### Screening crystals of space group P6_3/mmc that contain phosphorus for a target Debye temperature

Among 8 crystals of space group P6_3/mmc that contain phosphorus, we look for one whose Debye temperature equals 199 K, within 8 K, calculating one candidate after another with PBEsol in VASP 6.6.1. The following table lists the volume per atom for each candidate, taken from earlier calculations.

| candidate | volume per atom (Å³) |
|---|---|
| K3P | 34.3 |
| SrAl2P2 | 22.4 |
| BaLiP | 24.7 |
| Na3P | 23.0 |
| BaAuP | 24.8 |
| KZnP | 23.7 |
| SrAgP | 22.5 |
| Li3P | 14.3 |

Among crystals of space group P6_3/mmc that contain phosphorus, a larger volume per atom mostly goes with a lower Debye temperature, according to earlier results. The search uses this to choose among the candidates.

A calculation on BaAuP opens the search and returns 241 K. This is too high, so the next candidate has a larger volume per atom: K3P, at 34.3 Å³. It gives 203 K. The search therefore ends with this crystal as the one sought.